The task is to find the strain along [111] under uniaxial stress at which MnAl (CsCl type) has a density of 5.505 g/cm³, within 0.004 g/cm³. For this, calculations are made with WC in Quantum ESPRESSO. Calculations can be run only at the following settings: -1.5, -0.75, 0, +0.75 and +1.5 %.

The first run is made at -1.5 %, and a value of 5.527 g/cm³ is obtained. A value that is too high has been obtained. As stretching a crystal usually lowers its density, the next run is made at -0.75 %. This run yields 5.505 g/cm³. The target is therefore met within the tolerance, and the search ends here after two runs.